**The pressure required for a given effective electron mass of H4C5 (P2_1/c)**

This entry determines the pressure at which H4C5 (P2_1/c) attains an effective electron mass of 3.0 mₑ, within a tolerance of 0.1 mₑ. The calculations use rVV10 and were run in the unnamed code. It should be understood that results can be obtained solely at 0, 0.5, 1 and 1.5 GPa.

Starting at 1.5 GPa, one obtains 2.8 mₑ. The search began at a setting at the edge of the range, where the value proved too low. This leaves settings on a single side, of which 1 GPa comes next. Its result is 3.0 mₑ. The result is thus close enough to the target, and the search is complete after two runs.